The aim was to find the pressure at which the Debye temperature of AlCo (CsCl type) reached 627.2 K within 3.0 K. This was determined from PET-OMAD-S calculations in UPET. The grid of settings comprised 0, 3, 6, 9 and 12 GPa only.

The search began at 6 GPa, where the value was 655.0 K. A second run was needed to determine the direction, because the value was too high. At 3 GPa it gave 640.3 K.

According to a linear estimate based on the last two runs, the target lay at about 0.3 GPa. The next run was therefore made at 0 GPa, giving 625.3 K. This was within the tolerance, and the search ended.